Pressure as a control on the mean nearest-neighbour distance of CaTi2PbO6 (P4/mmm)

At which pressure does the mean nearest-neighbour distance of CaTi2PbO6 (P4/mmm) reach 2.1006 Å, within 0.0009 Å? I answer this question with calculations using PBE in VASP. The available data are limited to the settings 0, 1.5, 3 and 4.5 GPa.

The first run, at 0 GPa, gives 2.1122 Å.

The search has so far produced a value that is too high. As pressure usually brings the atoms closer together, the setting to try next is 1.5 GPa. Its result is 2.1063 Å.

From the last two runs, a linear estimate puts the target at roughly 2.9 GPa. At 3 GPa, the nearest available setting, the result is 2.1006 Å.

With this result inside the tolerance, no further runs are needed. The search took three runs.

All of the runs discussed so far appear in the table that follows, in the order in which I performed them.

```
pressure (GPa)	mean nearest-neighbour distance (Å)
0	2.1122
1.5	2.1063
3	2.1006
```